## Adjustment of biaxial strain in the (010) plane to reach a specified volume per atom for ZrTi2PdSi4 (Pm)

The biaxial strain in the (010) plane required for the volume per atom of ZrTi2PdSi4 (Pm) to reach 15.43 Å³, within a tolerance of 0.02 Å³, is located by a series of PBEsol runs in VASP. No settings other than 0, +0.8, +1.6 and +2.4 % were available for the calculations.

The search is started at 0 %, where 15.18 Å³ is obtained. The current value was too low. Given that stretching a crystal usually gives it more volume, a run at +1.6 % was carried out, and 15.44 Å³ was found. The result falls within the tolerance, and the search was terminated at this point.